The aim was to find the pressure that brings the change in volume per atom of Si (diamond) to -7.455 %, within 0.300 %. The calculations used PBE in VASP. Runs can be performed at 2, 4, 6 and 8 GPa, and at no other setting.

A first calculation at 4 GPa yielded -4.031 %. Since one run alone gives no direction and the value was too high, a second run followed at 6 GPa. It yielded -5.765 %. From the last two runs, a linear estimate puts the target at about 7.9 GPa. The run at the nearest setting, 8 GPa, yielded -7.354 %. This lies within the tolerance of the target value. No further runs are needed.